Matching a wanted volume per atom within a set of crystals that contain aluminium

Here we have 11 crystals that contain aluminium. We want one whose volume per atom is 21.6 Å³, give or take 0.8 Å³. The runs use MACE-MPA-0 in MACE, one candidate at a time.

The table gives the known mean atomic mass of each candidate.

```
candidate               mean atomic mass (u)
Al4Co2RhRu (Pmm2)                      53.72
Al3Rh2 (P-3m1)                         57.35
Y2ScAlN4 (R3m)                         38.22
Al8Sb3P2N3 (P3m1)                      42.82
AlGa2Sb3 (P6_3mc)                      88.62
Al2FeB6 (R-3m)                         19.41
TiAlN2 (P4/nmm)                        25.72
AlGa3Sb4 (P3m1)                        90.40
Y2AlGa2N5 (R-3m)                       41.43
YSc2Al3O9 (Cmmm)                       26.92
Al2Ga2In4Sb3As5 (Amm2)                 87.04
```

Earlier results for crystals that contain aluminium show a pattern. Those with a higher mean atomic mass mostly have a larger volume per atom. We use this to choose the next candidate. The first candidate is Al4Co2RhRu. Its volume per atom comes out as 12.6 Å³. The result is too low. A crystal with a higher mean atomic mass should help. We choose Al2Ga2In4Sb3As5, at 87.04 u, and get 28.8 Å³. Too high. We need a lower mean atomic mass, so we take Al3Rh2 (57.35 u). It gives 15.7 Å³. This search finds no crystal. The results so far suggest a mean atomic mass between 57.35 u and 87.04 u. The rule of the search suggests the same. But no candidate left to try lies in that range. Of all results, Al3Rh2 came closest, at 15.7 Å³.